This report tracks a search: we vary the strain along [100] under uniaxial stress for Sc2Al2InN5 (Immm) until its transverse strain reaches 0.45 % within 0.07 %, calculating with PBEsol in VASP. At present the workflow accepts just the settings -3, -1.5, +1.5 and +3 %.

The first result is -0.30 %, at +1.5 %. The result so far is too low. Since a crystal that is stretched in one direction usually shrinks across it, the search moves to -3 %, which gives 0.65 %.

A straight line through the last two runs reaches the target at about -2.1 %. The nearest available setting is -1.5 %, and it gives 0.32 %. The search ends without a match. Settings -3 % and -1.5 % are neighbours and enclose 0.45 %, yet both miss the tolerance. Of the two, -1.5 % gives the closer value, 0.32 %, and a linear estimate places the target near -2.1 %.